**Setting the minimum direct gap of Ge5SnN8 (Pm) through the biaxial strain in the (001) plane**

Take Ge5SnN8 (Pm). We change its biaxial strain in the (001) plane until the minimum direct gap is 1.61 eV, within 0.01 eV. The calculations are PBEsol, done in VASP 6.6.1. There are runs at -1.2, 0, +1.2 and +2.4 %. Those are the only settings we can use.

We start at 0 %. The result is 1.57 eV. The result is too low. We need a second point to see the trend. At +1.2 % we get 1.48 eV. The value moved away from the target. We switch direction and run at −1.2 %. That gives 1.61 eV. This is close enough to 1.61 eV. We are done, after three runs.

Every run described above is in the next table. The rows follow the order of the runs.

```
strain (%)	minimum direct gap (eV)
0	1.57
1.2	1.48
-1.2	1.61
```